Which share of N replaced by As gives the wanted transverse speed of sound for BN (zinc blende)

This search looks for the share of N replaced by As that gives BN (zinc blende) a transverse speed of sound of 6.064 km/s. The tolerance is 0.300 km/s. Each run uses PBEsol in VASP 6.6.1. Only 0, 25, 50, 75 and 100 % can be used. Other settings are not available for runs.

First run: at 75 %, the value is 5.377 km/s. The result lies below the target. A second setting is needed to see the trend. At 100 %, the value is 4.947 km/s. A straight line through the last two runs reaches the target at about 35 %. The nearest available setting is 25 %. It gives 7.395 km/s. The target lies between the results at 25 % and 75 %. The next run is at 50 %, between them. It gives 6.012 km/s. This is within the tolerance. The search ends.